We're looking among 10 crystals of space group Pm that contain nitrogen for one with an effective electron mass of 0.371 mₑ, to within 0.030 mₑ. We work through them one by one, using PBEsol in CP2K.

From earlier calculations we already know the band gap for every candidate. The table lists them.

| candidate | band gap (eV) |
|---|---|
| ZrSi2GeSn2N8 | 1.47 |
| ZrSi5N8 | 2.55 |
| HfSn2N4 | 0.81 |
| Zr3Si2GeN8 | 1.63 |
| Ge2SnN4 | 0.91 |
| HfGeSn4N8 | 0.37 |
| HfSi3GeSnN8 | 1.97 |
| Zr2Si2GeSnN8 | 1.57 |
| HfSi5N8 | 2.81 |
| Hf2Si3GeN8 | 2.18 |

For crystals of space group Pm that contain nitrogen, a larger band gap has mostly gone with a larger effective electron mass in earlier results, so that's a useful guide here. Our first calculation is for ZrSi2GeSn2N8, and it gives 0.288 mₑ. Too low. Next is Zr3Si2GeN8, whose band gap is larger at 1.63 eV, and it gives 0.437 mₑ. A linear estimate from the last two runs points to a band gap of around 1.56 eV. So next is Zr2Si2GeSnN8, at 1.57 eV, and the result is 0.368 mₑ. That's within the tolerance of the target, so we have found our crystal.